Of 8 cadmium-doped crystals that contain nickel, I want the one whose substitution energy is 2.43 eV, within 0.06 eV. Calculations with PET-OMat-S in UPET are done for one candidate at a time.

Earlier calculations already give the distance to the site's neighbours for every candidate. These values are collected in the following table.

```
candidate,crystal structure,defect,mean distance to neighbours (Å)
Zn2NiPd,Pmmm,"Cd-doped, cell of 32 atoms",2.7665
AlNi7,Fm-3m,"Cd-doped, cell of 32 atoms",2.5760
FeNi3,Cu3Au type,"Cd-doped, cell of 32 atoms",2.6019
Al5Ni3,C2/m,"Cd-doped, cell of 32 atoms",2.7485
Al2NiAgRu,I4mm,"Cd-doped, cell of 25 atoms",2.9135
InNi3Bi,P-6m2,"Cd-doped, cell of 30 atoms",2.7844
LaMgNi4,F-43m,"Cd-doped, cell of 24 atoms",3.0035
NiPd5,P-3m1,"Cd-doped, cell of 24 atoms",2.8108
```

For cadmium-doped crystals that contain nickel, those whose distance to the site's neighbours is larger have mostly had a substitution energy that is lower, according to earlier results. That guides which candidate comes next.

1. The calculation for Cd-doped Al2NiAgRu, the first candidate, gives -0.03 eV.
2. The result is below the target. I turn to a crystal with a smaller distance to the site's neighbours, Cd-doped FeNi3 (2.6019 Å), which gives 1.38 eV.
3. Since the value is too low, a smaller distance to the site's neighbours is needed. Cd-doped AlNi7 has 2.5760 Å and gives 2.43 eV.

That matches the target of 2.43 eV, and the search stops after three runs.